The aim here is to find the biaxial strain in the (001) plane at which the band gap of Si7SnC8 (Pm) reaches 1.577 eV, within 0.020 eV. Calculations with PBE in GPAW provide the answer. Because runs can only be performed at -1.5, -0.75, 0, +0.75 and +1.5 %, the question comes down to choosing among these settings.

To begin with, a run at 0 % gives 1.503 eV. That is too low, but a single run does not reveal which way to go, so a second run follows at -1.5 %. It gives 1.320 eV. A straight line through the last two runs reaches the target at about +0.61 %. The nearest available setting is +0.75 %, which gives 1.582 eV. This result is close enough to the target of 1.577 eV, and the search stops.